So for WMoSe2S2 (Cm), we're looking for the number of layers where the minimum direct gap comes out at 1.39 eV, within 0.01 eV. The runs are LDA, done in SIESTA 5.4.2. The structures weren't relaxed with the same method. That was done beforehand with r2SCAN+D3(BJ). Runs are possible at 1, 2, 3 and 5 layers. That's the full list.

Start with 2 layers. It comes out at 1.48 eV. That's too high. One run doesn't tell us which way to go. So we try 1 layer next. It gives 1.55 eV. That step went the wrong way. So we go to the other side, to 3 layers. That gives 1.43 eV. Good direction. Not enough, though. We push on to 5 layers and get 1.39 eV. This one is within the tolerance. So we are finished. It took four runs.